The target is a strain normal to the plane of 1.7 % for ZrTiGe (Cmcm), within 0.2 %. We calculate with RPBE in the unnamed plane-wave code to locate the biaxial strain in the (001) plane that gives it. Runs are available at -2.4, -1.2, +1.2 and +2.4 % and at no other setting.

The search begins at −1.2 %, which gives 0.8 %.

With the value too low, the study turns to the side that the physics favours, because a crystal that is stretched in a plane usually gets thinner across it. It runs −2.4 % and obtains 1.7 %.

This falls inside the tolerance, and no further run is needed.